The share of In replaced by Al that gives In4Sb2AsP (Pm) a chosen volume per atom

Calculations with PBEsol, run in VASP, were used to find the share of In replaced by Al that brings the volume per atom of In4Sb2AsP (Pm) to 27.0 Å³, allowing a deviation of 0.3 Å³. Calculations for this entry are available only at 0, 37.5, 62.5, 87.5 and 100 %.

The search begins at 37.5 %, where the result is 28.3 Å³. The value lies above the target. With only one point it is unclear in which direction to move, so the next run is at 87.5 %. It gives 25.8 Å³. By a linear estimate from the last two runs, the target should lie near 64 %. Using the closest available setting, 62.5 %, gives 27.0 Å³. This meets the target of 27.0 Å³ within the tolerance, and the search is complete.